Screening crystals of space group I4/mmm for a target elastic constant C13

To find which of 14 crystals of space group I4/mmm reaches an elastic constant C13 of 115.4 GPa (within 6.0 GPa), candidates were run one by one with SevenNet-l3i5 in SevenNet 0.13.0. From earlier calculations, the formation energy of each candidate is:

| candidate | formation energy (eV/atom) |
|---|---|
| Sr4Sb2O | −1.5863 |
| YSc2AlN4 | −1.5654 |
| Y2ScBN4 | −0.7218 |
| Sc4GaN5 | −1.5608 |
| Ta3NbIr4 | −0.5506 |
| Zn2CuO3 | −0.9931 |
| TiTa2V2C5 | −0.5863 |
| Na2BeO2 | −1.7985 |
| Cs2CdCl2F2 | −2.0531 |
| Hf3C2N | −1.3164 |
| NaLi4F5 | −2.8909 |
| AlNi7 | −0.2153 |
| Fe2Ni | −0.0077 |
| TiH2 | −0.4897 |

Among crystals of space group I4/mmm, a higher formation energy has mostly gone with a higher elastic constant C13 in earlier results, and the search uses this as a guide.

First up is TiTa2V2C5, at 128.6 GPa. Next, Y2ScBN4, picked for its lower formation energy of −0.7218 eV/atom because the last value was too high. It returns 112.1 GPa. This is the crystal the search was looking for, so it ends here.